Among 15 crystals of three elements, one with a minimum direct gap of 2.408 eV, within 0.200 eV, is sought. Candidates are calculated one at a time with LAK in VASP. These calculations use structures previously relaxed with PBEsol. The mean atomic mass of each candidate is already known:

```
candidate	structure	mean atomic mass (u)
WMoO6	P4mm	47.0
Ca2GeO4	P2_1/c	31.0
HfSiO4	P2	45.1
HgCdSe2	P-4m2	117.7
AlGa5As6	Pmm2	68.8
GaIn2As3	P3m1	87.4
GaInN2	Pmc2_1	53.1
ScGaO3	P6_3/mmc	32.5
YSc2N3	P-3m1	36.8
Ta3VO10	Pm	53.8
BaZrS3	P6_3/mmc	64.9
Si3PbO8	C2	35.0
HfSiGe2	R3m	88.0
TiZnO3	R3c	32.2
NbNO	I4_1md	41.0
```

In earlier results for crystals of three elements, mean atomic mass and minimum direct gap mostly move in opposite directions, a higher mean atomic mass coming with lower values of minimum direct gap. The next candidate is chosen accordingly.

The first candidate is WMoO6, with a minimum direct gap of 0.646 eV.

The value is too low, so Ca2GeO4 is tried next for its lower mean atomic mass of 31.0 u. It gives 4.718 eV.

Linear estimate from the last two results: a mean atomic mass of about 40.1 u. Next is NbNO, nearest at 41.0 u, giving 1.962 eV.

Through the last two results, a straight line meets the target near a mean atomic mass of 39.4 u. YSc2N3, with 36.8 u, is closest of those left and gives 1.278 eV.

Moving to YSc2N3 took the result away from the target, so the mean atomic mass is only a rough guide. The search goes on. Because the result is too low, we choose TiZnO3 next, whose mean atomic mass of 32.2 u is lower. Its value is 3.451 eV.

This is above the target. A candidate with a higher mean atomic mass should help, and Si3PbO8 has one, at 35.0 u. Its result is 2.538 eV.

That meets the target of 2.408 eV, and the search stops after six runs.